Runs with r2SCAN in the unnamed code are used to pin down the biaxial strain in the (001) plane at which the mean nearest-neighbour distance of TlCuTe2 (I-42d) equals 2.6511 Å, to within 0.0005 Å. The set-up allows -1.5, -1, -0.5 and 0 % only, so any answer has to come from one of these.

We begin at 0 %, which gives 2.6601 Å. -1 % was chosen next because stretching a crystal usually moves its atoms apart and the last value was too high. It comes out at 2.6540 Å. By a linear estimate the target sits at about -1.48 %, so the next run is at the nearest available setting, -1.5 %. Result: 2.6510 Å. That is within the tolerance of the target, so the search stops here after three runs.